Question: which of 11 crystals that contain tungsten has a Fermi velocity of 3.97 ×10⁵ m/s, within 0.10 ×10⁵ m/s? The Fermi velocity is calculated for one candidate at a time, with rSCAN in GPAW. All calculations start from structures relaxed with r2SCAN.

Listed below is the mean atomic mass of every candidate, known in advance.

```
candidate  structure  mean atomic mass (u)
NbWSiC           R3m                 79.21
TaW             Cmmm                182.39
TaWSiC           R3m                101.22
TaW            Fd-3m                182.39
PtIrW2          Pmm2                188.75
TiTaW2          Pmmm                149.12
TiWSiC           R3m                 67.95
TaNbW2          Pmmm                160.38
TaVW2           Pmmm                149.89
TaW2Mo          Pmmm                161.15
NbW            Fd-3m                138.37
```

Guide for the choice: in earlier results for crystals that contain tungsten, mean atomic mass and Fermi velocity mostly rise together.

For TaWSiC, taken first, the Fermi velocity is 4.34 ×10⁵ m/s. The result is above target. Next comes NbWSiC, whose mean atomic mass is lower at 79.21 u, and it gives 4.03 ×10⁵ m/s. This is the crystal that was looked for, so the search stops here.